# Tuning the mean nearest-neighbour distance of Hf4TeSe7 (Pm) by biaxial strain in the (001) plane

At which biaxial strain in the (001) plane does the mean nearest-neighbour distance of Hf4TeSe7 (Pm) reach 2.685 Å, within 0.001 Å? PBE+D3(BJ) calculations in VASP 6.6.1 are used to find out. Only 0, +1, +2 and +3 % can be used as settings for the runs.

The first run, at 0 %, gives 2.678 Å. The current value is too low. It is known that stretching a crystal usually moves its atoms apart. Accordingly, +1 % comes next and yields 2.685 Å. With the result this close to 2.685 Å, within the tolerance, no further runs are needed. The search took two runs.